We search among 9 crystals of space group C2/m for one with a minimum direct gap of 2.242 eV within 0.100 eV, computing one candidate after the other with r2SCAN in the unnamed plane-wave code.

The candidates and their known mean atomic masses:

| candidate | mean atomic mass (u) |
|---|---|
| Pb2TeSe | 155.2 |
| Rb2CuAuO2 | 77.2 |
| SiGeO4 | 27.5 |
| CaC2 | 21.4 |
| SrC2 | 37.2 |
| SrCaCd4As4 | 87.7 |
| Si3Sn | 50.7 |
| Ba2TaBiO6 | 76.1 |
| MgC2 | 16.1 |

For crystals of space group C2/m, earlier results link a higher mean atomic mass mostly to a smaller minimum direct gap. We pick candidates with this in mind. The first candidate is MgC2, and its minimum direct gap comes out as 4.030 eV. Since the value is too high, we choose Ba2TaBiO6, with a higher mean atomic mass of 76.1 u, and obtain 2.895 eV. The result exceeds the target. Next comes Rb2CuAuO2, whose mean atomic mass is higher at 77.2 u, and it yields 1.328 eV. The search uses three runs in total. Its results and its guiding rule narrow the mean atomic mass down to the range between 76.1 u and 77.2 u. The list of untried candidates contains nothing in that range, so we end the search with Ba2TaBiO6 as the closest case, at 2.895 eV.